### Screening crystals of two elements by band gap

In this exercise, the band gap of 11 crystals of two elements is calculated one at a time with PBE0@PBE in GPAW 26.7.0 until one comes within 0.2 eV of 5.3 eV. Structures were not relaxed with the method used here but earlier, with PBE.

For every candidate, the mean atomic mass is already available:

\begin{tabular}{lrr}
\hline
candidate & structure & mean atomic mass (u) \\
\hline
GeC & zinc blende & 42.3 \\
GaN & wurtzite & 41.9 \\
MgTe & zinc blende & 76.0 \\
SiO2 & P4\_2/mnm & 20.0 \\
CdF2 & Pnma & 50.1 \\
Y2O3 & R-3c & 45.2 \\
InSe & Pnnm & 96.9 \\
CdSe & wurtzite & 95.7 \\
Y2O3 & C2/m & 45.2 \\
Cs2Te3 & Cmc2\_1 & 129.7 \\
NaC & I4\_1/acd & 17.5 \\
\hline
\end{tabular}

To pick the next candidate, we use a trend seen in earlier results for crystals of two elements: a higher mean atomic mass mostly comes with a smaller band gap. First, CdSe is calculated, giving 2.0 eV. With the value below the target, GeC is chosen for its lower mean atomic mass of 42.3 u. It yields 3.0 eV. Since the result is too low, we pick a crystal with a lower mean atomic mass, namely NaC (17.5 u), and get 5.4 eV. This crystal matches the target of 5.3 eV within the tolerance, so it is the one we were looking for.